**Finding the number of layers that gives ZrSeS (P-3m1) a target band gap**

I searched for the number of layers that gives ZrSeS (P-3m1) a band gap of 0.41 eV, accepting a deviation of 0.01 eV. All runs used LDA with Quantum ESPRESSO. It should be said that the calculations are restricted to 1, 2, 3 and 4 layers.

At 3 layers, the calculation gives 0.34 eV. Too low, but with only one run the direction is unknown. A run at 4 layers gave 0.32 eV.

That moved away from the target. Going in the opposite direction, to 2 layers, gave 0.41 eV. This lies within the tolerance, so the search ends here.

For completeness, the runs are listed here in the order in which they were done.

```
layers  band gap (eV)
3                0.34
4                0.32
2                0.41
```